### Searching crystals of space group R-3m that contain sulfur for a target band gap

Which of 11 crystals of space group R-3m that contain sulfur has a band gap of 3.88 eV, to within 0.10 eV? The band gap is calculated for one candidate at a time, with HSE06 in VASP 6.6.1. The geometries come from an earlier relaxation with PBE.

The mean atomic mass needs no calculation, as it is known for all candidates. It is shown in the table below.

| candidate | mean atomic mass (u) |
|---|---|
| KYS2 | 48.03 |
| Zr3PtS8 | 60.44 |
| Cs2Al2SO3 | 49.98 |
| Pb2TeS | 143.51 |
| Pb4SeS3 | 125.49 |
| Pb7Se5S2 | 136.38 |
| Cs2Ga2SO3 | 60.67 |
| Li4SeS | 23.13 |
| Ti3PtS8 | 49.60 |
| PtPb3S8 | 89.43 |
| Hf3PtS8 | 82.25 |

Previous work on crystals of space group R-3m that contain sulfur shows that a higher mean atomic mass mostly comes with a smaller band gap, which gives us a sensible order in which to try the candidates.

1. The first candidate is Pb2TeS, whose band gap comes out at 1.07 eV.
2. The result is below the target, so we move to a crystal with a lower mean atomic mass. We choose Cs2Ga2SO3 (60.67 u), which gives 3.30 eV.
3. The last two results, joined by a straight line, point to a mean atomic mass near 39.12 u. We therefore try KYS2 (48.03 u), the nearest remaining candidate, and obtain 3.36 eV.
4. This is too low, so the next candidate should have a lower mean atomic mass: Li4SeS, with 23.13 u. It gives 3.90 eV.

As this falls within the tolerance, the search ends with this crystal, after four runs in total.